Calculations with mBJ in VASP are used to find the biaxial strain in the (001) plane that brings the minimum direct gap of SiPbO3 (cubic perovskite) to 3.792 eV, within 0.040 eV. The geometries used here had been relaxed with r2SCAN. Calculations are available only at the following settings: -4.5, -3, -1.5 and 0 %.

The search begins at −1.5 %, with a result of 4.089 eV. The result lies above the target, and one run cannot show which way to move. The run at −4.5 % gives 3.523 eV. A straight line through the two latest runs gives about −3.1 %. Rounded to the nearest setting, −3 %, the run yields 3.819 eV. This is within the tolerance, which ends the search after three runs.